**Selecting among films that contain arsenic by electron affinity**

The task is to find which of 11 films that contain arsenic has an electron affinity of 6.010 eV, within 0.040 eV. The electron affinity is calculated for one candidate at a time with PBEsol in VASP.

Earlier calculations give the band gap of each candidate, listed below.

```json
[
  {"candidate": "Ga4Sb2AsN(11-20)", "crystal structure": "–", "film": "8 Å, N at the surface", "band gap (eV)": 0.3},
  {"candidate": "CoAs2O6(11-20)", "crystal structure": "P-31m", "film": "7.2 Å", "band gap (eV)": 0.2},
  {"candidate": "InAs(11-20)", "crystal structure": "wurtzite", "film": "4.3 Å", "band gap (eV)": 1.7},
  {"candidate": "Sb4AsPS4(010)", "crystal structure": "Cm", "film": "3.9 Å", "band gap (eV)": 1.3},
  {"candidate": "In2BAs3(11-20)", "crystal structure": "P3m1", "film": "8.0 Å", "band gap (eV)": 0.6},
  {"candidate": "In3As2N(100)", "crystal structure": "I-4m2", "film": "4.1 Å", "band gap (eV)": 0.2},
  {"candidate": "BaCdAsF(100)", "crystal structure": "P4/nmm", "film": "8.8 Å", "band gap (eV)": 1.0},
  {"candidate": "Al2In3As4N(010)", "crystal structure": "R3m", "film": "6.0 Å", "band gap (eV)": 0.4},
  {"candidate": "AlGa2As3(100)", "crystal structure": "Imm2", "film": "8.1 Å", "band gap (eV)": 1.0},
  {"candidate": "AlIn3As2P2(010)", "crystal structure": "Cm", "film": "8.3 Å", "band gap (eV)": 1.2},
  {"candidate": "Si2As2O(010)", "crystal structure": "Cmc2_1", "film": "6.3 Å", "band gap (eV)": 1.0}
]
```

Among films that contain arsenic, a larger band gap mostly goes with a smaller electron affinity, according to earlier results. This guides the choice of candidates. Calculation of BaCdAsF(100) comes first and gives 2.592 eV. Too low. The next candidate, CoAs2O6(11-20), has a smaller band gap of 0.2 eV and gives 5.985 eV. The result is close enough to the target, and the search stops at this crystal.